One candidate at a time, r2SCAN calculations in GPAW 26.7.0 give the band gap of 8 crystals that contain mercury, with the aim of reaching 0.44 eV within 0.02 eV. The candidates are listed below together with their known mean atomic masses.

| candidate | structure | mean atomic mass (u) |
|---|---|---|
| GaAgHg2Se3S | Cm | 106 |
| ZnCdHg2Se2S2 | Pmm2 | 100 |
| CdHg2SnTe4 | Pmmm | 143 |
| Cu2HgGeTe4 | Aem2 | 114 |
| HgPb2TeSe2 | Immm | 150 |
| GaAgHg2Se2S2 | Fmm2 | 100 |
| HgPbS2 | I4/mcm | 118 |
| Hg2GeSnAs3P | P1 | 106 |

Since earlier results for crystals that contain mercury show that those with a higher mean atomic mass mostly have a smaller band gap, the mean atomic mass of each candidate offered a guide to where its band gap would lie.

The search starts with GaAgHg2Se3S, which gives a band gap of 0.24 eV.

This is too low, so a crystal with a lower mean atomic mass is next: ZnCdHg2Se2S2, whose mean atomic mass is 100 u. It gives 0.45 eV.

This crystal is the one that was looked for, and the search ends after two runs.